Our aim is to find the share of Sc replaced by Zr at which ScRuP (P-62m) has a density of 7.0 g/cm³, within 0.1 g/cm³. To this end we carry out a series of PBE calculations in Quantum ESPRESSO. The only settings at which we can run the calculation are 0, 33.3, 66.7 and 100 %.

Our first run is made at 66.7 % and returns 7.5 g/cm³. This is too high, and a single run does not tell us which way to move, so we make a second run at 0 %. It gives 6.5 g/cm³. A linear estimate from the last two runs places the target near 33 %. The nearest setting we can use is 33.3 %, and there the calculation gives 7.0 g/cm³. That falls within the tolerance, so no further runs are needed, and the search is complete after three runs.